# Dependence of the density of ZnCd5Te3Se3 (Cm) on share of Cd replaced by Hg

The question is which share of Cd replaced by Hg gives ZnCd5Te3Se3 (Cm) a density of 7.11 g/cm³, allowing 0.09 g/cm³. It is settled by r2SCAN calculations in VASP. Runs exist for 0, 20, 60, 80 and 100 % only.

At 20 %, the starting point, the result is 5.96 g/cm³. Since one run cannot show the direction, a second is made at 0 % after this low value. It returns 5.59 g/cm³.

On a straight line through the previous two results the target falls at about 82 %. Running at 80 %, the nearest setting, gives 7.08 g/cm³. That result meets the target of 7.11 g/cm³ within the tolerance, so no further runs are needed.